Which pressure gives Gd2MnAlO6 (R-3) the lattice parameter a we want?

For Gd2MnAlO6 (R-3), the aim is a lattice parameter a of 5.3855 Å, within 0.0070 Å. The question is what pressure gets there, and PET-OMat-S calculations in UPET answer it. The calculations can only be run at a fixed set of settings: 0, 4, 8 and 16 GPa.

A first calculation is made at 0 GPa. It returns 5.4587 Å.
It is well established that pressure usually shortens the lattice parameters. Given that the current value is too high, 8 GPa is the natural next choice, and it yields 5.3868 Å.
That meets the target within the tolerance, so no further runs are needed.